The biaxial strain in the (001) plane at which MoSiGe (I4mm) attains a prescribed volume per atom

We determine the biaxial strain in the (001) plane for which the volume per atom of MoSiGe (I4mm) comes to 13.7 Å³, within 0.1 Å³, by a sequence of calculations with PBEsol in GPAW. At settings other than -2, -1, 0, +1 and +2 %, no runs could be done.

Starting at 0 %, one obtains 14.1 Å³. It is known that stretching a crystal usually gives it more volume. With the current value too high, the search therefore moves to -2 %, where the result is 13.6 Å³. Since this value satisfies the tolerance, the search terminates after two runs.